### Required pressure for a given density of Sn3Pb5Se8 (P2/m)

For Sn3Pb5Se8 (P2/m) I looked for the pressure that gives a density of 7.50 g/cm³, accepting a deviation of up to 0.04 g/cm³. The calculations were done with PET-OMat-S in UPET 0.3.1. The settings open to me are 0, 1.5, 3 and 6 GPa. Nothing in between can be run.

A first calculation at 0 GPa yields 7.19 g/cm³. The value so far is too low. Since pressure raises the density, I moved to 3 GPa, which gave 7.62 g/cm³. The straight line through the last two results meets the target at about 2.2 GPa. At 1.5 GPa, the closest setting, the result is 7.41 g/cm³. The search ends without a match. Between the neighbouring settings 1.5 GPa and 3 GPa the result crosses 7.50 g/cm³, but neither run is within tolerance. I record 1.5 GPa as the closest, with 7.41 g/cm³, and estimate by straight-line interpolation that 7.50 g/cm³ would be reached at about 2.1 GPa.